## Choosing from crystals of space group P-3m1 that contain tellurium on the basis of density of states near the Fermi level

Among 11 crystals of space group P-3m1 that contain tellurium, one is sought whose density of states near the Fermi level lies within 0.02 states/eV per atom of 0.45 states/eV per atom. The density of states near the Fermi level is obtained candidate by candidate from PBEsol calculations in GPAW.

The table below lists the volume per atom for each candidate, taken from earlier calculations.

| candidate | volume per atom (Å³) |
|---|---|
| FeNiTe2 | 17.09 |
| Nb4BTe2C | 16.05 |
| CaMn2Te3 | 25.42 |
| CrFeTe2 | 18.47 |
| Hf2TeN2 | 16.04 |
| Ge2SnTe2Se | 25.74 |
| ZnPb2Te2S | 26.85 |
| Hg2SnTe2Se | 26.62 |
| Mn2ZnTe3 | 21.89 |
| ZnHg2TeSe2 | 22.75 |
| ZnPb2TeSe2 | 26.12 |

Within crystals of space group P-3m1 that contain tellurium, earlier work shows that a lower density of states near the Fermi level is mostly found together with a larger volume per atom, and candidates are chosen accordingly.

The search begins with Nb4BTe2C, which gives 0.52 states/eV per atom. The result exceeds the target. The next candidate is therefore FeNiTe2, whose volume per atom is larger at 17.09 Å³, and it yields 0.95 states/eV per atom. Against expectation, the result for FeNiTe2 is further off, and the volume per atom alone cannot be relied upon. With the result above the target, Ge2SnTe2Se follows, having a volume per atom of 25.74 Å³, which is larger. Its result is 0.03 states/eV per atom. Drawing a straight line through the two latest results gives a volume per atom of roughly 21.79 Å³. Mn2ZnTe3, with 21.89 Å³, is nearest among those remaining and returns 0.50 states/eV per atom. From the last two results, a linear estimate suggests a volume per atom of about 22.30 Å³. The remaining candidate nearest to this is ZnHg2TeSe2 (22.75 Å³), giving 0.43 states/eV per atom. The result falls within the tolerance of the target, so this is the crystal being sought.